Question: at which biaxial strain in the (0001) plane does the mean nearest-neighbour distance of Ge11C (P3m1) reach 2.359 Å, within 0.002 Å? Calculations with r2SCAN in VASP answer it. Runs are possible only at -0.8, 0, +0.8 and +1.6 %.

The first try uses 0 % and yields 2.338 Å. With the value too low, the search turns to +0.8 %, because stretching a crystal usually moves its atoms apart. The run gives 2.348 Å. A straight line through the last two runs reaches the target near +1.68 %. The nearest available setting is +1.6 %, which gives 2.359 Å. With this result inside the tolerance, the search ends. It takes three runs in all.

In order of execution, the runs are as follows.

| strain (%) | mean nearest-neighbour distance (Å) |
|---|---|
| 0 | 2.338 |
| 0.8 | 2.348 |
| 1.6 | 2.359 |